## Finding the biaxial strain in the (0001) plane that gives MoTeS (R3m) the strain normal to the plane we want

This example shows how to search for the biaxial strain in the (0001) plane that brings the strain normal to the plane of MoTeS (R3m) to 1.00 %, within 0.20 %. Each run is a PBE+D3(BJ) calculation in GPAW. Each calculation has to use one of the settings listed here: -3, -1.5, +1.5 and +3 %.

The first run, at −3 %, gives 1.95 %.
So far the value is too high. Since a crystal that is stretched in a plane usually gets thinner across it, the next setting to try is −1.5 %, which gives 0.97 %.
This is near enough to 1.00 %, so we stop after two runs.
An interpolation between the runs suggests that exactly 1.00 % lies at about −1.55 %.